Calculations with LAK in VASP are performed on one candidate at a time to find which of 12 crystals that contain aluminium has a band gap of 4.8 eV, within 0.2 eV. Prior to these calculations, the structures were relaxed with r2SCAN. For all candidates the mean atomic mass is available beforehand, as given below.

| candidate | mean atomic mass (u) |
|---|---|
| TaNbAl12Mo2 (Pmmm) | 49.3 |
| Y3AlInN5 (Imm2) | 47.9 |
| AlGa2BAs4 (Cm) | 59.6 |
| HfZnAl2N4 (Pm) | 44.2 |
| Al3Ga2Sb5 (Imm2) | 82.9 |
| AlN (R3m) | 20.5 |
| ScAlAu (P6_3mc) | 89.6 |
| Al2Ga2AsPN2 (P2) | 40.9 |
| Sc3AlO6 (R-3) | 25.8 |
| Al2SnPbO6 (R32) | 47.6 |
| AlInBSb3 (Imm2) | 86.3 |
| HfNbAlN3 (P3m1) | 56.7 |

Earlier results for crystals that contain aluminium show that those with a higher mean atomic mass mostly have a smaller band gap. This trend was used to guide the choice of candidates.

The search is begun with ScAlAu, giving 0.0 eV. The result lies below the target. Accordingly, Sc3AlO6, whose mean atomic mass of 25.8 u is lower, is calculated next and gives 4.8 eV. This crystal is therefore the one that was sought, and the search was concluded after two runs.